# The share of V replaced by W at which V (bcc) reaches the wanted volume per atom

To find the share of V replaced by W at which V (bcc) has a volume per atom of 15.427 Å³ (within 0.100 Å³), I did a series of PET-OMat-S runs with UPET. The set-up only allows runs at 0, 25, 50, 75 and 100 %, so I can't check any intermediate values.

The first run, at 50 %, gave 14.661 Å³. Since the result is below the target and one run says nothing about the direction, I ran a second calculation at 25 %, which came to 14.093 Å³. Going by a straight line through the two most recent runs, the target should lie near 84 %. I used the nearest available setting, 75 %, which gave 15.471 Å³. That falls within the tolerance, so no further runs were needed.